**ScAs (rock salt): finding the right biaxial strain in the (001) plane for a target density**

At which biaxial strain in the (001) plane does the density of ScAs (rock salt) come to 4.68 g/cm³, give or take 0.02 g/cm³? We answer this with PBE runs in GPAW. The available settings are limited to -2, -1, 0, +1 and +2 %, and the answer must be sought among these.

At 0 % the first run comes out at 4.83 g/cm³.

+1 % is the next setting to try, since the current value is too high and stretching a crystal usually lowers its density. It comes out at 4.75 g/cm³.

Drawing a straight line through the last two points puts the target near +1.9 %. So next is +2 %: 4.68 g/cm³.

That is within the tolerance, so the search stops here after three runs.